At which biaxial strain in the (001) plane does the minimum direct gap of Ba2TiSnO6 (Fm-3m) come to 2.84 eV, within 0.02 eV? This was determined from PBE calculations in VASP. Only the settings -2, -1, 0, +1 and +2 % are accessible in the present set of runs.

The first run, at 0 %, gives 2.72 eV.

The value falls short of the target, and with a single run the direction is unknown. At −1 %, a second calculation gives 2.81 eV.

Because the previous step did not go far enough, the next run was at −2 %. It gives 2.89 eV.

The search ended without a match. Although the target of 2.84 eV falls between the results for −2 % and −1 %, which are adjacent settings, both lie outside the tolerance. Of the two, −1 % comes closest (2.81 eV). A straight line between them reaches the target at roughly −1.4 %.